Which of 12 crystals of two elements has a density of 3.24 g/cm³, within 0.30 g/cm³? To find out, I calculated the density with r2SCAN in VASP 6.6.1 for one candidate after another. Here are the candidates with their mean atomic mass, which I had before the search.

| candidate | mean atomic mass (u) |
|---|---|
| YCl3 (P6_3/m) | 48.8 |
| InF (rock salt) | 66.9 |
| Si5Pb3 (C222) | 95.3 |
| KS (P6_3/mmc) | 35.6 |
| LuAu (CsCl type) | 186.0 |
| CaBr2 (fluorite) | 66.6 |
| TiGe (zinc blende) | 60.2 |
| GaTe (CsCl type) | 98.7 |
| Si7C (Pmm2) | 26.1 |
| Cs2O (R-3m) | 93.9 |
| AlAg (I4_1/amd) | 67.4 |
| GaBi (rock salt) | 139.4 |

For crystals of two elements, the earlier data suggest a pattern: the mean atomic mass and the density mostly rise together. So when I needed a higher density, I looked at candidates with a higher mean atomic mass. The first candidate was InF. Its density came out as 5.40 g/cm³. To bring the value down, I turned to a crystal with a lower mean atomic mass. That was KS, at 35.6 u, which gave 1.44 g/cm³. The last two results place the target at a mean atomic mass of about 49.8 u on a straight line. Nearest among the remaining crystals is YCl3 (48.8 u), which gave 3.36 g/cm³. That matches the target of 3.24 g/cm³ within the tolerance, which makes this crystal the one sought. The search took three runs.